The effective electron mass of 8 crystals that contain boron is to be calculated with PW91 in SIESTA, one candidate at a time, until one meets 0.412 mₑ within 0.020 mₑ. For each candidate, the band gap has already been calculated, and these values are collected in the following table.

| candidate | structure | band gap (eV) |
|---|---|---|
| Al2In3BN6 | P31m | 0.80 |
| InBN2 | R3m | 0.82 |
| BPC2 | P222_1 | 0.87 |
| B2PN | P-4m2 | 0.56 |
| B7Sb4P3 | R3m | 0.42 |
| LiBO2 | P2_1/c | 5.43 |
| AlBN2 | Cm | 2.27 |
| AlInB2N4 | P3m1 | 0.90 |

Previous results for crystals that contain boron suggest that their effective electron mass mostly rises with the band gap, being larger where the band gap is larger. This relation guided which candidates were tried. The first candidate is InBN2, whose effective electron mass comes out as 0.151 mₑ. Since the result lies below the target, we turn to a crystal with a larger band gap, namely AlInB2N4 (0.90 eV), which yields 0.483 mₑ. The value exceeds the target, so the next candidate has a smaller band gap. This is BPC2, with 0.87 eV, and it gives 0.411 mₑ. This is the crystal that was sought, and the search ends here.